### LiFe3Co3Ge4 (R3m): finding the share of Ge replaced by Si that gives the wanted formation energy

Here we look for a share of Ge replaced by Si that brings the formation energy of LiFe3Co3Ge4 (R3m) to -0.191 eV/atom. The tolerance is 0.010 eV/atom. The runs use PBE in VASP. Pick from 0, 25, 50, 75 and 100 %. Those are the only settings we can run.

We start at 75 %. The result is -0.341 eV/atom.

Too low. We do not yet know which way the setting should move. A second run at 25 % gives -0.245 eV/atom.

We moved in the right direction but fell short. So we go on to 0 %. It gives -0.190 eV/atom.

Good, that is within the tolerance. No more runs are needed.